Which of the point defects in crystals that contain gallium has the wanted change in volume per atom?

PBEsol calculations in GPAW, done one candidate at a time, are used to find which of 11 point defects in crystals that contain gallium has a change in volume per atom within 0.1 % of 1.7 %.

From earlier calculations we already know the distance to the site's neighbours of every candidate, as the following table shows.

| candidate | crystal structure | defect | mean distance to neighbours (Å) |
|---|---|---|---|
| Ga2InBAs4 | Pm | Sn-doped, cell of 32 atoms | 2.677 |
| LiGaTe2 | I-42d | Al-doped, cell of 40 atoms | 2.620 |
| AlGa2In3As6 | P3m1 | Ge-doped, cell of 36 atoms | 2.505 |
| Ga6Sb5As | Cm | Sn-doped, cell of 36 atoms | 2.816 |
| LiGa2CuSe4 | I-4 | Ge-doped, cell of 32 atoms | 2.536 |
| NaGaS2 | I-42d | Cd-doped, cell of 32 atoms | 2.669 |
| AlGa3Sb4 | R3m | Pb-doped, cell of 32 atoms | 2.887 |
| AlGa2InS6 | R3 | Zn-doped, cell of 30 atoms | 2.528 |
| Al3Ga4As7 | C2 | Zn-doped, cell of 28 atoms | 2.432 |
| TaNbGa6 | P4/mmm | Cd-doped, cell of 32 atoms | 2.844 |
| GaCuSe2 | I-42d | Mn-doped, −1.6% biaxial strain in the (001) plane, cell of 32 atoms | 2.423 |

Earlier results for point defects in crystals that contain gallium show that those with a larger distance to the site's neighbours mostly have a larger change in volume per atom, and we use this to guide the choice. First, Cd-doped NaGaS2 is calculated, with a result of 0.3 %. The result lies below the target, so we pick Pb-doped AlGa3Sb4, whose distance to the site's neighbours of 2.887 Å is larger. Its result is 2.5 %. A linear estimate from the last two results places the target near a distance to the site's neighbours of 2.808 Å. The nearest remaining candidate is Sn-doped Ga6Sb5As (2.816 Å), which yields 1.8 %. With this result inside the tolerance, the search stops here, after three runs.